## Which of the films that contain strontium comes closest to the wanted ionisation energy

This page tracks a search through 10 films that contain strontium for an ionisation energy of 6.076 eV within 0.200 eV, with each candidate calculated separately in VASP 6.6.1 at the r2SCAN level. These calculations start from structures that had already been relaxed with PBEsol. For each candidate, the band gap is known from earlier work, and the table below summarises it.

| candidate | crystal structure | film | band gap (eV) |
|---|---|---|---|
| SrZnAsF(100) | – | 8 Å, As at the surface | 1.469 |
| Sr2Zn2BiAsF2(100) | – | 8 Å, Bi at the surface | 0.327 |
| SrHfO3(100) | I4/mcm | 11.4 Å | 4.465 |
| Sr2Zn2SbAsF2(100) | – | 8 Å, Sb at the surface | 0.737 |
| SrS(001) | rock salt | 17.9 Å | 2.817 |
| SrZn2SbAs(11-20) | P3m1 | 8.7 Å | 1.084 |
| Sr3Cl2F4(111) | – | 10 Å, Cl at the surface | 5.966 |
| Cs5Sr2Sb3(100) | I4/mmm | 11.7 Å | 0.380 |
| BaSrCl4(101) | P4/mmm | 12.3 Å | 5.832 |
| SrCd2SbAs(11-20) | – | 9 Å, As at the surface | 0.856 |

For films that contain strontium, earlier results suggest that the band gap and the ionisation energy mostly rise together, so those with a larger band gap tend to have a higher ionisation energy. This guides the choice.

For SrCd2SbAs(11-20), the first candidate, the calculation yields 3.881 eV. Below target. A candidate with a larger band gap is taken: SrS(001), band gap = 2.817 eV, giving 4.753 eV. Drawing a straight line through the two latest results suggests a band gap of roughly 5.792 eV. The closest remaining crystal is BaSrCl4(101), at 5.832 eV, which yields 7.437 eV. From a straight line through the previous two points, the target should correspond to a band gap near 4.303 eV. SrHfO3(100), with 4.465 eV, is the closest candidate left and comes out at 6.302 eV. The search is closed without a match. In the course of four runs, the computed results and the search rule together indicated that the crystal we want should have a band gap between 2.817 eV and 4.465 eV, yet none of the candidates still left to try has a band gap in that span. The closest we came was with SrHfO3(100), at 6.302 eV.